The task is to find the biaxial strain in the (001) plane at which Si7SnC8 (Cm) has a density of 3.963 g/cm³, to within 0.006 g/cm³. The density is calculated with PBEsol in VASP. Only the settings -1, -0.5, 0, +0.5 and +1 % are available for the runs, so the answer has to be one of these.

A first run is made at 0 %, and it gives 3.898 g/cm³.

The value so far is too low. Since stretching a crystal usually lowers its density, the next setting to try is −1 %, which gives 3.963 g/cm³.

No more runs are needed, since this result is within the tolerance of the target.